The goal is a crystal with a maximum zone-centre phonon frequency without LO shift of 397.7 cm⁻¹. A deviation of up to 7.0 cm⁻¹ is accepted. There are 14 crystals that contain tellurium to choose from. We calculate them one by one with PBE in VASP.

The table below gives the volume per atom of every candidate. These values come from earlier calculations.

| candidate | structure | volume per atom (Å³) |
|---|---|---|
| LiInTe2 | I4/mcm | 29.907 |
| Bi4TeSeO4 | C2/m | 20.000 |
| NaBiTe2 | P4/mmm | 32.401 |
| YPbPTe | P4/mmm | 28.926 |
| ZnHgTeSe | Pmm2 | 29.962 |
| Zn4TeSe2S | I-4 | 24.077 |
| HgTe | P6_422 | 32.922 |
| MgCdTe2 | P3m1 | 35.368 |
| Zn3Cd2TeS4 | R3m | 24.189 |
| Zn2TeS | P-4m2 | 24.622 |
| ZnCd2TeSe2 | P3m1 | 29.698 |
| CdPbTe2 | P3m1 | 41.943 |
| Mg2TeS | P-4m2 | 28.248 |
| Hg4Te3Se | P-43m | 35.322 |

Earlier results for crystals that contain tellurium show that those with a larger volume per atom mostly have a lower maximum zone-centre phonon frequency without LO shift. This guides the choice of candidate. The first candidate is ZnCd2TeSe2. Its maximum zone-centre phonon frequency without LO shift comes out at 204.7 cm⁻¹. The result is too low. We turn to a smaller volume per atom and choose Bi4TeSeO4 (20.000 Å³). It yields 400.2 cm⁻¹. This meets the target of 397.7 cm⁻¹, so the search ends here.